**Y2Te2O (P-6m2): finding the strain along [0001] under uniaxial stress that gives a chosen transverse strain**

The question is which strain along [0001] under uniaxial stress gives Y2Te2O (P-6m2) a transverse strain of −0.23 %, to within 0.03 %. I answered it with AM05 calculations in VASP. Runs are only available at -2, -1, +1 and +2 %.

A first run at +1 % gives −0.12 %. A crystal that is stretched in one direction usually shrinks across it. With the current value too high, that points to +2 %, and the run there gives −0.23 %. Close enough to −0.23 %, so that ends the search after two runs.